Target: an ionisation energy of 8.0 eV ± 0.1 eV, sought among 10 films that contain silicon. Each candidate is a separate PBE calculation in VASP 6.6.1. For each candidate, the mean nearest-neighbour distance is already known from earlier calculations and is given here.

```
candidate,crystal structure,film,mean nearest-neighbour distance (Å)
LaNbSi2O8(100),I-4m2,7.0 Å,1.739
ZrSiO4(110),I4_1/amd,9.4 Å,1.730
CdSiN2(11-20),R3m,4.8 Å,1.820
Si5Se2O8(0001),–,"9 Å, Se at the surface",1.687
Mg2SiSnN4(100),I-4,9.5 Å,1.873
Si2SeO3(001),–,"7 Å, Se at the surface",1.701
MgSiO3(100),C2/m,12.6 Å,1.719
SiSnC2(10-10),P6_3mc,5.8 Å,1.894
SiO2(010),Pna2_1,7.1 Å,1.590
MgSiN2(11-20),P3m1,6.2 Å,1.769
```

Among films that contain silicon, a larger mean nearest-neighbour distance has mostly gone with a lower ionisation energy in earlier results. The search used this as a guide.

First candidate: ZrSiO4(110), 7.8 eV. With the result too low, the next choice is MgSiO3(100), which has a smaller mean nearest-neighbour distance (1.719 Å). The calculation gives 7.7 eV. Against expectation, MgSiO3(100) took the result away from the target. Clearly more than mean nearest-neighbour distance is involved. The search proceeds with the remaining candidates. To bring the value up, a candidate with a smaller mean nearest-neighbour distance is needed. Si2SeO3(001), whose mean nearest-neighbour distance is 1.701 Å, gives 6.4 eV. The rule of thumb fails for Si2SeO3(001): its result is further from the target than before. Mean nearest-neighbour distance therefore cannot be the only factor, and the search continues. As the result falls short of the target, the next candidate has a smaller mean nearest-neighbour distance. SiO2(010) (1.590 Å) yields 8.0 eV. That matches 8.0 eV closely enough, so the search stops after four runs.